This entry tracks the search for the strain along [100] under uniaxial stress that brings the uniaxial stress of Ga2InAsP2 (Imm2) to 1.116 GPa, within 0.200 GPa, using PBE calculations in CP2K. The available runs cover -2.4, -1.2, +1.2 and +2.4 %, and nothing in between or beyond.

We start at -2.4 %, which gives -2.671 GPa. The value so far is too low. Since more stretching needs more tensile stress, the next setting to try is +1.2 %, which gives 1.200 GPa. That result is within the tolerance, which ends the search. Between the runs, an interpolated estimate for exactly 1.116 GPa is about +1.12 %.